### Finding a target mean nearest-neighbour distance among crystals of three elements

Calculations with PBE in GPAW, one candidate at a time, should find which of 11 crystals of three elements has a mean nearest-neighbour distance of 2.675 Å within 0.020 Å.

The table below lists the mean atomic mass of each candidate, which is already known:

```
candidate  structure  mean atomic mass (u)
YAlO3           Imma                 32.78
NbReSi4         C2/m                 65.24
Ti2PI          P-6m2                 63.40
KLiBr3          R-3c                 57.15
Ca2Si3B          R32                 29.20
Al3As2N        I-4m2                 40.80
Ge6SnPb           Pm                 95.21
FeCoNi          I4mm                 57.82
Si5Ge8Pb3       Pmm2                 83.94
In8NiAu         C222                117.42
WSn3S8          R-3m                 66.37
```

Among crystals of three elements, a higher mean atomic mass mostly goes with a larger mean nearest-neighbour distance, as earlier results show. The search uses this to choose its candidates. Starting with FeCoNi, we find a mean nearest-neighbour distance of 2.490 Å. The result lies below the target. We therefore turn to Si5Ge8Pb3, whose mean atomic mass of 83.94 u is higher, and obtain 2.514 Å. This is too low, so the next candidate has a higher mean atomic mass: Ge6SnPb, with 95.21 u. It gives 2.559 Å. A higher mean atomic mass should raise the value, so we try In8NiAu (117.42 u) and find 2.735 Å. The search ends here without a match. The results so far, together with the rule that guides the search, place the wanted crystal at a mean atomic mass between 95.21 u and 117.42 u, but none of the untried candidates falls in that range. The closest result is that of In8NiAu, at 2.735 Å.